**Finding a wanted density of states near the Fermi level among crystals that contain titanium**

Using the unnamed code with r2SCAN, we go through 12 crystals that contain titanium, one at a time, to find a density of states near the Fermi level of 0.295 states/eV per atom within 0.030 states/eV per atom.

For each candidate, the volume per atom is known from earlier calculations and appears below.

| candidate | structure | volume per atom (Å³) |
|---|---|---|
| Ti2CoCu | P2_1/m | 13.8 |
| ZrTiIrMo | F-43m | 16.5 |
| Ti3In | Cu3Au type | 17.9 |
| Ti2AlCu | P3m1 | 15.4 |
| TiNi | Cmcm | 13.5 |
| TiGa | P4/mmm | 15.4 |
| Ti2CN | C2/m | 9.8 |
| TiWSiC3 | P3m1 | 12.1 |
| TiWC2 | P4/mmm | 10.2 |
| ZrTiSi2 | Pmn2_1 | 16.2 |
| Zr3TiN4 | Pm-3m | 11.5 |
| HfTi2VSi4 | Pmm2 | 15.2 |

In earlier results for crystals that contain titanium, volume per atom and density of states near the Fermi level mostly rise together: a larger volume per atom tends to mean a higher density of states near the Fermi level. For TiNi, the first candidate, we obtain 0.480 states/eV per atom. That is too high, so the next candidate should have a smaller volume per atom: Zr3TiN4, with 11.5 Å³. It gives 0.392 states/eV per atom. Too high. We move to TiWC2, whose volume per atom is smaller at 10.2 Å³, and get 0.360 states/eV per atom. With the result above the target, the next choice is Ti2CN, which has a smaller volume per atom of 9.8 Å³. Its result is 0.316 states/eV per atom. With this result within the tolerance, we have found our crystal after four runs in total.